## Searching for a wanted maximum zone-centre phonon frequency without LO shift across crystals of space group P3m1 that contain sulfur

The task is to pick, from 10 crystals of space group P3m1 that contain sulfur, a crystal whose maximum zone-centre phonon frequency without LO shift is 308.6 cm⁻¹, give or take 10.0 cm⁻¹. Each candidate is calculated in turn with MACE-MPA-0, using MACE. The following table gives one value per candidate: its bulk modulus, as found in earlier calculations.

| candidate | bulk modulus (GPa) |
|---|---|
| MgCdSeS | 46.42 |
| CaTiSO2 | 108.73 |
| Zn2Cd4Se5S | 46.07 |
| ZnBeS2 | 79.35 |
| Mg3Hg5SeS7 | 49.43 |
| GaCuS2 | 67.10 |
| Zn2HgS3 | 59.98 |
| Cd6TeSe4S | 39.32 |
| Zn5CdTeS5 | 57.17 |
| Zn4Te2SeS | 48.31 |

Earlier results for crystals of space group P3m1 that contain sulfur show that those with a higher bulk modulus mostly have a higher maximum zone-centre phonon frequency without LO shift as well. We can use this to guide our choice among the candidates.

1. Our first choice is GaCuS2, and the calculation gives 353.4 cm⁻¹.
2. Since the value exceeds the target, the next candidate should have a lower bulk modulus. The calculation for Zn5CdTeS5, whose bulk modulus is 57.17 GPa, gives 314.1 cm⁻¹.

Because this result is within the tolerance, this crystal is the one we were looking for.